Which of 12 crystals that contain oxygen has a minimum direct gap of 5.1 eV, within 0.1 eV? The minimum direct gap is calculated with HSE06@PBE in GPAW 26.7.0 for one candidate at a time. The crystal structures had been relaxed with r2SCAN before these calculations. The table below lists the mean atomic mass, already known, for each candidate.

\begin{tabular}{lr}
\hline
candidate & mean atomic mass (u) \\
\hline
Na3TaO8 (I-42m) & 31.49 \\
BaLaAgTeO6 (F-43m) & 60.77 \\
LuZrNO2 (Pmma) & 62.44 \\
ZrO2 (P4\_2/mnm) & 41.07 \\
La2AlBiO6 (P-6m2) & 60.98 \\
K3IO (Pm-3m) & 52.04 \\
NaZr2BiO6 (P4mm) & 51.04 \\
ZnGe3O7 (C2) & 35.93 \\
SnO2 (Fddd) & 50.24 \\
ZnO (P6\_3mc) & 40.69 \\
Ag2CO3 (P6\_3/mmc) & 45.96 \\
Na2MgSiO4 (C222\_1) & 20.30 \\
\hline
\end{tabular}

Among crystals that contain oxygen, a higher mean atomic mass has mostly gone with a smaller minimum direct gap in earlier results, and this guides the search. To begin with, Ag2CO3 is calculated and yields 2.4 eV. That is too low, so a crystal with a lower mean atomic mass comes next: Na2MgSiO4, whose mean atomic mass is 20.30 u. It gives 5.5 eV. That is too high, so a crystal with a higher mean atomic mass comes next: Na3TaO8, whose mean atomic mass is 31.49 u. It gives 5.1 eV. The crystal thus meets the target within the tolerance, and the search ended.